This problem asks for the biaxial strain in the (001) plane that brings the volume per atom of Cr2NiO4 (spinel) to 10.054 Å³, within 0.010 Å³. Each run is a PBEsol calculation in VASP. A run may be performed at each of the settings 0, +1.5, +3 and +4.5 %, but at no other setting.

At 0 %, the first calculation yields 9.906 Å³.

The current value is too low. It is known that stretching a crystal usually gives it more volume, so the search continues with +3 %, which yields 10.061 Å³. This result is acceptable within the tolerance, which ends the search.